Tuning SrZrO3 (P4mm) to a target band gap by way of the pressure

This search looks for the pressure that brings the band gap of SrZrO3 (P4mm) to 3.32 eV, within 0.01 eV, using PBEsol in Quantum ESPRESSO 7.5. Relaxation was done separately, with PBE, ahead of these calculations. Runs are possible only at 0, 3, 6 and 9 GPa.

The first run, at 0 GPa, gives 3.29 eV. 6 GPa comes next, because the first run, made at an extreme setting, gave too low a value and left settings on one side only. Result: 3.35 eV. The last two runs give a linear estimate of about 3.0 GPa. Nearest available: 3 GPa, with 3.32 eV. Target reached within the tolerance after three runs, so no further runs are needed.